Goal: find the biaxial strain in the (001) plane at which the mean nearest-neighbour distance of Al2SnO5 (Cmcm) reaches 1.8970 Å, within 0.0020 Å. Calculated with PBEsol in Quantum ESPRESSO. We can compute at -0.8, 0, +0.8 and +1.6 % and at no other settings.

First calculation at 0 % gives 1.8873 Å. The result is too low. From physics, stretching a crystal usually moves its atoms apart. So the search goes to +1.6 %. It gives 1.9082 Å. A line through the last two points hits the target near +0.74 %. Closest option is +0.8 %. Got 1.8975 Å. This meets the target of 1.8970 Å. Done after three runs.